The question is which of 12 crystals of space group Pmm2 has a formation energy of -2.771 eV/atom within 0.100 eV/atom. To answer it, we calculate the formation energy with PBE in CP2K 2026.2, taking the candidates one by one. The mean atomic mass of each candidate is known beforehand and is listed below.

| candidate | mean atomic mass (u) |
|---|---|
| GeSn2Pb | 129.31 |
| RhRu11 | 101.22 |
| Si5Ge2Sn5 | 73.27 |
| GaIn3SbP3 | 78.61 |
| Cu2AuPdSn4 | 113.17 |
| Li4Hf2TaV | 77.08 |
| Ti2NbNiSi8 | 39.33 |
| KNb2BiO6 | 52.99 |
| ZrMoSnC | 79.47 |
| ZrTaSiGe | 93.22 |
| LiTi2AlO6 | 22.57 |
| YScAlInN4 | 41.46 |

For crystals of space group Pmm2, earlier results suggest that the mean atomic mass and the formation energy tend to rise together: a higher mean atomic mass mostly comes with a higher formation energy. This helps us choose among the candidates.

We start with Cu2AuPdSn4, whose formation energy comes out as -0.127 eV/atom. This is too high, so a crystal with a lower mean atomic mass is chosen next: LiTi2AlO6, with a mean atomic mass of 22.57 u. It gives -2.722 eV/atom. The calculation for LiTi2AlO6 gives -2.722 eV/atom, which meets the target, so the search ends after two runs.